Among 11 crystals of space group Cc, a crystal with a band gap of 2.78 eV (tolerance 0.10 eV) is sought. Candidates are calculated one after the other with PBEsol using the unnamed plane-wave code.

For each candidate, the volume per atom from earlier calculations is given in the table below.

```
candidate   volume per atom (Å³)
Si3Ge3N8                    11.5
Si3Ge2SnN8                  12.1
ZnSnSbP                     26.2
Ni3PdGe4                    13.8
Si3Sn3N8                    13.4
NiPd3Ge4                    15.2
ZrSi3Ge2N8                  12.2
ThPbI2Br4                   38.8
HfSi3Ge2N8                  12.1
ThPbI5Br                    42.6
Si3GeSn2N8                  12.7
```

Among crystals of space group Cc, those with a larger volume per atom have mostly been found to have a smaller band gap. The choice is guided accordingly.

1. A first calculation is made for NiPd3Ge4, giving 0.00 eV.
2. As the value lies below the target, Si3Ge2SnN8 is selected, having a smaller volume per atom of 12.1 Å³. It gives 2.71 eV.

This crystal is accordingly taken as the one that was looked for, and no further crystals are examined.